For ScAlP2 (P3m1), the pressure is varied until the electronic permittivity reaches 8.807 within 0.004, with each run calculated by PBE in VASP 6.6.1. At settings other than 0, 1, 2 and 4 GPa, no runs could be done.

A first run at 0 GPa results in 8.795.

With the first run at the limit of the range and its value too low, only the settings on the far side were left to try. 1 GPa came next and gave 8.814.

The neighbouring settings 0 GPa and 1 GPa gave results on either side of 8.807, but neither came within the tolerance. The closer of the two was 1 GPa, with 8.814. A straight line between the two results reaches 8.807 at about 0.6 GPa.